The question was which of 14 crystals that contain selenium comes to a density of 3.09 g/cm³, within 0.10 g/cm³. I calculated the density one candidate at a time with LDA in SIESTA 5.4.2.

I started from the known mean atomic mass of each candidate, listed in the table below.

| candidate | structure | mean atomic mass (u) |
|---|---|---|
| CdHgTeSe | Pmm2 | 129.89 |
| NbW2MoSe5S3 | Pm | 87.30 |
| Sc2SeS2 | P-3m1 | 46.60 |
| Hg2SeS | P3m1 | 128.05 |
| GaTlTeSe | P-3m1 | 120.17 |
| ZrHfSe4 | P-4m2 | 97.60 |
| Bi4Te5Se | Cm | 155.29 |
| MgZn3Se2S2 | Amm2 | 55.31 |
| MnHgTeSe | P3m1 | 115.52 |
| Pb3SeO6 | Cmcm | 79.66 |
| WSnSe4 | P-6m2 | 103.07 |
| AgSbSe2 | P4/mmm | 96.89 |
| GaAgSeS | Amm2 | 72.16 |
| InAgSe2 | R3m | 95.16 |

In earlier results for crystals that contain selenium, the ones with a higher mean atomic mass mostly have a higher density too, so I picked candidates with that in mind.

For Bi4Te5Se, the first one I calculated, the result was 8.20 g/cm³.

Being too high, the result pointed to a crystal with a lower mean atomic mass. That was Sc2SeS2, at 46.60 u, with a result of 3.02 g/cm³.

That makes this crystal the one being looked for, and the search stops here.